The biaxial strain in the (001) plane at which HfTi3Se8 (C2/m) reaches a given density

The task here is to find the biaxial strain in the (001) plane at which the density of HfTi3Se8 (C2/m) comes to 5.75 g/cm³, within 0.01 g/cm³. We answer it by calculation with r2SCAN in VASP. Calculations are available only at the following settings: -0.75, 0, +0.75 and +1.5 %.

At 0 %, the starting point, the result is 5.81 g/cm³.

It helps here to recall that stretching a crystal usually lowers its density. The value obtained so far is too high, so the next run uses +0.75 %, on the side this indicates, and yields 5.75 g/cm³. This lies within the tolerance of the target, so the search ends after two runs.